This search looks through 10 crystals that contain indium for a band gap of 1.234 eV, within 0.050 eV. I ran WC calculations in SIESTA for one candidate after another. From earlier calculations I already have the volume per atom for every candidate, as shown in the following table.

| candidate | volume per atom (Å³) |
|---|---|
| Y2AlInN4 (P3m1) | 15.6 |
| GaIn3O6 (R3) | 12.2 |
| In4Sb3As (P-4m2) | 33.3 |
| ScIn5N6 (P31m) | 15.6 |
| YAl2InN4 (P2/m) | 11.0 |
| Sc2InPd (F-43m) | 18.9 |
| InNiAuSn (P3m1) | 19.3 |
| In2B2AsP3 (Pmm2) | 18.4 |
| GaInN2 (R-3m) | 11.3 |
| GaIn2SbN2 (P3m1) | 18.9 |

Earlier results for crystals that contain indium link the two properties: a larger volume per atom mostly means a smaller band gap. I pick the candidate accordingly.

Starting candidate: Y2AlInN4, result 1.135 eV.

Since the value falls short of the target, I took GaIn3O6, whose volume per atom is smaller at 12.2 Å³. The result was 1.096 eV.

Contrary to the rule of thumb, GaIn3O6 lies further from the target. The volume per atom is evidently not all that counts, and I went on with further candidates. To bring the value up, I picked YAl2InN4, with a smaller volume per atom (11.0 Å³), and got 1.241 eV.

This is the crystal the search was meant to find, and no further candidates need checking.